At which biaxial strain in the (001) plane does the maximum zone-centre phonon frequency without LO shift of SnSiO4 (Cmmm) reach 819.3 cm⁻¹, within 3.0 cm⁻¹? This is answered by calculations with PBEsol in VASP. Calculations are available only at the following settings: -0.75, 0, +0.75 and +1.5 %.

The search starts at 0 %. The result there is 826.2 cm⁻¹. The value is too high. To learn which way it moves, a second run is made at -0.75 %, and the result is 841.8 cm⁻¹. The result moved in the wrong direction. A run at +0.75 %, on the other side, gives 811.2 cm⁻¹. No setting meets the target. The target of 819.3 cm⁻¹ lies between the results for 0 % and +0.75 %, which are neighbouring settings, but neither result is within the tolerance. The closest is 0 %, with 826.2 cm⁻¹. A straight line between the two results reaches 819.3 cm⁻¹ at about +0.35 %.